We want to find the biaxial strain in the plane normal to [111] at which InP (zinc blende) has an energy above the undeformed crystal of 1.4 meV/atom, to within 0.5 meV/atom. The calculations are done with r2SCAN in the unnamed code. In this protocol, the allowed settings are fixed to +0.42, +0.83, +1.67 and +2.5 %. Intermediate settings cannot be run.

The starting point is +0.42 %, with a result of 0.4 meV/atom. Known from physics: the energy rises as the crystal is deformed further. With the current value too low, the search moves to +1.67 % and obtains 6.3 meV/atom. Since the results at +0.42 % and +1.67 % bracket the target, the next run is at +0.83 %, in between. Result: 1.6 meV/atom. The result is within the tolerance, which completes the search. In total we made three runs.

Below, the runs described in this section are listed in the order in which they were done.

| strain (%) | energy above the undeformed crystal (meV/atom) |
|---|---|
| 0.42 | 0.4 |
| 1.67 | 6.3 |
| 0.83 | 1.6 |